Calculations with r2SCAN+rVV10 in the unnamed code are run on 10 crystals that contain tantalum in turn. The aim is a band gap of 2.74 eV. The tolerance is 0.10 eV.

The mean atomic mass of every candidate is already known and is listed below.

| candidate | structure | mean atomic mass (u) |
|---|---|---|
| Ta2O5 | Cmmm | 63.13 |
| Ta2O5 | C2/m | 63.13 |
| TaN | Fm-3m | 97.48 |
| TaF5 | C2/m | 45.99 |
| Ta2Si | I4/mcm | 129.99 |
| Ta2N | P-3m1 | 125.30 |
| Ta2O5 | Pbam | 63.13 |
| Ta2O5 | I4/mmm | 63.13 |
| TaS2 | CdI2 type | 81.69 |
| TaN | P-62m | 97.48 |

The choice of candidates is guided by earlier results for crystals that contain tantalum. In these, the band gap is mostly smaller when the mean atomic mass is higher.

1. The first calculation is for Ta2N. The band gap is 0.00 eV.
2. This result is too low. The next candidate therefore has a lower mean atomic mass. It is TaS2, with a mean atomic mass of 81.69 u. Its result is 0.00 eV.
3. The value is too low. TaF5 is calculated next, because its mean atomic mass of 45.99 u is lower. The result is 6.32 eV.
4. The target is lower than this result. The next choice is Ta2O5 (Cmmm), whose mean atomic mass is higher, at 63.13 u. It gives 2.69 eV.

The sought crystal has been found. No further candidates are checked.